# LiBC (P6_3/mmc): solving for the thickness of a film with (11-20) faces at a wanted ionisation energy

The aim is the thickness of a film with (11-20) faces at which LiBC (P6_3/mmc) has an ionisation energy of 4.56 eV (tolerance 0.04 eV). Runs were done with PBEsol in SIESTA. Before these calculations, all crystal structures were relaxed with PBE. The setting can only take the values 4.1, 5.5, 6.9 and 8.2 Å.

First run, at 4.1 Å: 3.74 eV.

Too low at the extreme setting means the remaining settings are all on one side. The next run uses 6.9 Å and returns 4.44 eV.

Right direction, too short. Going further, to 8.2 Å, gives 4.54 eV.

This meets the target within the tolerance. Total: three runs.